# Finding the strain along [0001] under uniaxial stress at which CdSnAsP (R3m) reaches a target Fermi velocity

The Fermi velocity of CdSnAsP (R3m) should come to 3.673 ×10⁵ m/s, within 0.005 ×10⁵ m/s. Calculations in VASP with PBEsol show at which strain along [0001] under uniaxial stress this happens. Runs are possible only at -2.4, -1.6, -0.8 and 0 %.

At -0.8 %, the first result is 3.734 ×10⁵ m/s.

The value lies above the target, and a single point gives no direction. We therefore try 0 % and get 3.768 ×10⁵ m/s.

A linear estimate places the target at about -2.24 %. Since -2.4 % is the nearest available setting, the next run uses it and gives 3.672 ×10⁵ m/s.

With this result inside the tolerance, the search ends. It takes three runs in all.